### A crystal with a set volume per atom, chosen from crystals of three elements

Which of 14 crystals of three elements has a volume per atom of 27.9 Å³, within 0.6 Å³? The volume per atom is calculated with PBEsol in VASP, one candidate at a time. Each candidate's mean atomic mass is known beforehand and is shown in the following table.

| candidate | structure | mean atomic mass (u) |
|---|---|---|
| FeCo2Pt | P2/m | 92 |
| CaCd2Sb2 | P-3m1 | 102 |
| ZnPb3Se4 | R-3m | 125 |
| Pb2Bi2O7 | Fd-3m | 86 |
| NbPb2O4 | I4/mmm | 82 |
| YbNiSb | half-Heusler | 118 |
| GaIn4P5 | I-4 | 68 |
| Fe3TeO6 | R3 | 39 |
| Eu4ClF7 | P-43m | 65 |
| ZrMo2Si2 | I4/mmm | 68 |
| HfSn3O8 | P-42m | 55 |
| In3AsP2 | Pmn2_1 | 80 |
| Lu2Al8Co | P4/mmm | 57 |
| SmAsSe | P4/nmm | 101 |

Earlier results for crystals of three elements show that those with a higher mean atomic mass mostly have a larger volume per atom. This guides the choice of the next candidate. Lu2Al8Co is calculated first. Its volume per atom is 17.0 Å³. This is below the target, and CaCd2Sb2 is chosen next for its higher mean atomic mass of 102 u. It yields 27.9 Å³. This matches the target of 27.9 Å³, so the search stops with this crystal.